Tuning the mean nearest-neighbour distance of SnO (single layer) by share of Sn replaced by Ge

This search looks for the share of Sn replaced by Ge that gives SnO (single layer) a mean nearest-neighbour distance of 1.986 Å, within 0.008 Å. All runs use PBEsol in GPAW 26.7.0. The choice is limited to 0, 25, 50, 75 and 100 %. Runs at other settings are not possible.

The first run is at 75 %. It gives 1.959 Å. This is too low. One run does not show which way to go, so a second run is made at 50 %. It gives 1.983 Å. This is within the tolerance. The search ends here.